### Search among crystals that contain silicon for a specified minimum direct gap

From a set of 13 crystals that contain silicon, a crystal with a minimum direct gap of 5.817 eV (tolerance 0.200 eV) is sought. The calculations are carried out with LAK in VASP 6.6.1, for one candidate at a time. The crystal structures had been relaxed with PBE before these calculations were performed. The following table lists the candidates together with their mean atomic mass, which is already known.

| candidate | structure | mean atomic mass (u) |
|---|---|---|
| SnSiO4 | C2 | 35.1 |
| Si5PbC6 | P3m1 | 35.0 |
| Si3Sn | R-3m | 50.7 |
| SiO2 | P4_12_12 | 20.0 |
| LuInSi2O7 | C2 | 41.6 |
| K2CdSiSe4 | I-4 | 66.8 |
| Ti3SiO8 | C2/m | 25.0 |
| Zr3Si3N8 | R3 | 33.6 |
| Si5Sn2Pb | Pm | 73.1 |
| Si3Pb3N8 | R-3m | 58.4 |
| Si3Sn2C5 | P3m1 | 38.2 |
| Si2GeO6 | C2 | 25.0 |
| Zr2TiSiO8 | Cmmm | 32.2 |

Among crystals that contain silicon, earlier results indicate that a higher mean atomic mass mostly goes with a smaller minimum direct gap. The choice of candidates follows this trend.

1. Si3Sn is taken as the starting candidate, and its minimum direct gap is found to be 0.789 eV.
2. This lies below the target. With its lower mean atomic mass of 25.0 u, Ti3SiO8 is calculated next and gives 2.014 eV.
3. Too low. The search turns to SiO2, whose mean atomic mass of 20.0 u is lower, and finds 5.804 eV.

This crystal therefore meets the target of 5.817 eV within the tolerance and is the one sought.